Target: a minimum direct gap of 2.757 eV for GaSe (P6_3/mmc), with a tolerance of 0.040 eV. We vary the biaxial strain in the (0001) plane and calculate each case with r2SCAN0 in VASP. We used structures already relaxed with PBE+D3(BJ) and did not relax them again. Only -2.25, -1.5, -0.75 and 0 % are possible settings for a run here.

Starting from 0 %, we obtain 2.675 eV.

The first run used a setting at the end of the range. Its result was too low. Only settings on one side remain. The next run uses −0.75 %. It gives 2.873 eV. So the search ends without a match. −0.75 % and 0 % are adjacent settings that bracket 2.757 eV, but neither is close enough. Of the two, 0 % is closer, giving 2.675 eV. A linear estimate puts the crossing at about −0.31 %.